# Finding the pressure that gives KNa2Sb (Heusler) a target volume per atom

The aim of this search is to find the pressure at which the volume per atom of KNa2Sb (Heusler) reaches 23.4 Å³, within 0.2 Å³. The question is answered with PBEsol calculations in VASP. For this question, the available settings are 0, 1.5, 3 and 6 GPa. Runs at any setting in between cannot be made.

Starting at 0 GPa, the calculation returns 28.4 Å³. So far the value is too high. Since pressure lowers the volume per atom, the next setting should lie on the side that corrects this, and 3 GPa was chosen. It gave 25.3 Å³. By a linear estimate from the two most recent runs, the target lies at about 4.8 GPa. The calculation at the nearest available setting, 6 GPa, gives 23.4 Å³. This is within the tolerance, and the search ends here after three runs.

All runs described in this section appear in the following table, listed in the sequence in which they were made.

```json
[
  {"pressure (GPa)": 0, "volume per atom (Å³)": 28.4},
  {"pressure (GPa)": 3, "volume per atom (Å³)": 25.3},
  {"pressure (GPa)": 6, "volume per atom (Å³)": 23.4}
]
```